## Finding the biaxial strain in the (0001) plane at which Ru2BiAsO6 (R3) reaches a wanted in-plane stress

This search targets an in-plane stress of -3.2 GPa (within 0.3 GPa) for Ru2BiAsO6 (R3), varying the biaxial strain in the (0001) plane. All runs use PBEsol in VASP. Runs can be performed at -1, -0.5, +0.5 and +1 %, but not at any intermediate setting.

A first run at +0.5 % gives 1.7 GPa.

The value we have is too high, and more stretching needs more tensile stress. This places the next run at -1 %, which returns -3.2 GPa.

The result falls within the tolerance, and no further runs are needed.